The question here is at which share of Mg replaced by Zn the volume per atom of Mg2SiGeO6 (Cc) reaches 11.21 Å³, within 0.04 Å³. We answer it with MACE-MPA-0+D3(BJ) calculations in MACE. The settings we can run are 0, 25, 50 and 75 %, and those are the only ones available to us.

Starting at 25 %, we get 10.74 Å³. The value is below the target, and one point doesn't show us the direction. A second run at 0 % gives 10.66 Å³. The last step took us further from the target, so we switch sides and run at 75 %. The result is 11.38 Å³. From the last two runs, a linear estimate says about 57 %. We go to 50 %, as close as we can get, and the result is 11.21 Å³. Close enough, so no further runs are needed.